This page records a search among 10 crystals of two elements for an effective electron mass of 0.303 mₑ (tolerance 0.008 mₑ). Each candidate was calculated individually with PBEsol+D3 as implemented in PySCF. Structural relaxation was carried out beforehand with PBEsol, and the resulting structures were used without further change.

The following table lists the band gap of each candidate, taken from earlier calculations.

| candidate | structure | band gap (eV) |
|---|---|---|
| BaCl2 | fluorite | 5.40 |
| AlN | wurtzite | 4.13 |
| GaN | wurtzite | 1.82 |
| CaS | rock salt | 2.25 |
| B6P | R-3m | 2.38 |
| CsAu | CsCl type | 0.64 |
| CsBr | CsCl type | 4.48 |
| B6Sb | R-3m | 2.07 |
| CdTe | zinc blende | 0.60 |
| MgO | rock salt | 4.47 |

Earlier results for crystals of two elements show that those with a larger band gap mostly have a larger effective electron mass. This tendency guides the choice of the next candidate. For BaCl2, the first candidate, the calculated effective electron mass is 0.377 mₑ. The next candidate is AlN, selected for its smaller band gap of 4.13 eV, since the previous value was too high. Its result is 0.302 mₑ. The result falls within the tolerance, so this crystal is the one that was looked for, and the search ends after two runs.